### Adjusting the shear strain between [110] and [001] to reach a set mean nearest-neighbour distance in AlNi (CsCl type)

The aim was to find the shear strain between [110] and [001] for which AlNi (CsCl type) has a mean nearest-neighbour distance of 2.426 Å, to a tolerance of 0.003 Å. Calculations were carried out with PBEsol in VASP 6.6.1. Runs are available at 0, +1.5, +3 and +4.5 % and at no other settings.

At +1.5 %, the initial run gave a value of 2.462 Å.

With the value too high and only one run available, the direction was uncertain, so a second calculation was carried out at +4.5 %. It gave 2.427 Å.

The result is within the tolerance, and no further runs were needed. In total the search took two runs.